# Which pressure gives GaInSeS (P-6m2) the wanted maximum zone-centre phonon frequency without LO shift

For GaInSeS (P-6m2), the pressure is varied until the maximum zone-centre phonon frequency without LO shift comes within 2.00 cm⁻¹ of 341.03 cm⁻¹. All runs use PBE+D3(BJ) in VASP. Runs are available only at 0, 2, 4 and 6 GPa.

The first run, at 0 GPa, gives 318.25 cm⁻¹. An extreme setting was tried first. The value it gave was too low. Only one direction is left open. With 4 GPa, the value is 339.83 cm⁻¹. This lies close enough to the target of 341.03 cm⁻¹. The search stops after two runs.